For RuGe (CsCl type), the question is which strain along [001] under uniaxial stress gives a transverse strain of 0.31 % within 0.06 %. It is answered with LDA calculations, run in GPAW 26.7.0. For this question the available settings are -2.4, -1.2, +1.2 and +2.4 %. No other values can be computed.

Starting at −2.4 %, the calculation gives 0.61 %.

Here the value is too high, and a crystal that is stretched in one direction usually shrinks across it. This points to −1.2 % as the next setting, which yields 0.30 %. The result lies within the tolerance, and the search stops here.